The question is which of 11 crystals that contain gallium has a band gap of 1.2 eV, within 0.1 eV. I calculate the band gap with LDA in VASP, one candidate at a time.

Earlier calculations give the mean nearest-neighbour distance for each candidate, listed below.

| candidate | structure | mean nearest-neighbour distance (Å) |
|---|---|---|
| La2AlGaO6 | P4/mmm | 2.033 |
| SrGaSiH | P3m1 | 2.080 |
| GaInP2 | P-4m2 | 2.398 |
| ScGaN2 | Pna2_1 | 1.961 |
| GaAlAs2 | R-3m | 2.618 |
| Ga2NiRu | P4/mmm | 2.515 |
| Ga6Sb5As | P3m1 | 2.573 |
| Ga2O3 | R-3c | 1.916 |
| Ga3AsP2 | Imm2 | 2.349 |
| GaIn2P3 | Cc | 2.401 |
| Ga2InSb2As | I-4m2 | 2.584 |

I let earlier results for crystals that contain gallium guide the choice. In those, the band gap is mostly smaller where the mean nearest-neighbour distance is larger. For Ga2NiRu, the first candidate, the band gap comes out at 0.0 eV. Too low, so I move to a smaller mean nearest-neighbour distance. Ga3AsP2 has 2.349 Å and comes out at 1.3 eV. It falls within the tolerance, so this crystal is the one, found after two runs.